This entry records the search for a crystal, among 11 crystals that contain niobium, with a density of states near the Fermi level of 0.469 states/eV per atom, within 0.010 states/eV per atom. The density of states near the Fermi level is calculated with MS2 in GPAW 26.7.0, one candidate at a time. For each candidate, the volume per atom is available from earlier work and appears in the table below.

```
candidate           volume per atom (Å³)
Ta4NbVC4 (C2/m)                     12.2
TiNb2PdSi4 (Pm)                     15.0
NbS (WC type)                       15.5
Nb2CS (P6_3/mmc)                    13.6
NbC (rock salt)                     11.1
NbGe2 (I4/mmm)                      15.9
ZrNb2PdSi4 (Pm)                     16.0
NbS (NiAs type)                     15.5
Nb2SiS (P6_3/mmc)                   16.1
NbSF2 (P4/mmm)                      19.4
NbGe (zinc blende)                  24.3
```

In earlier results for crystals that contain niobium, those with a larger volume per atom have, for the most part, a higher density of states near the Fermi level. The selection of candidates takes this into account. The initial calculation, for NbGe2, returns 0.299 states/eV per atom. With the value too low, Nb2SiS is chosen next for its larger volume per atom of 16.1 Å³. The calculation returns 0.440 states/eV per atom. This lies below the target. With its larger volume per atom of 19.4 Å³, NbSF2 is calculated next and gives 0.472 states/eV per atom. With this result inside the tolerance, the crystal sought has been found after three runs.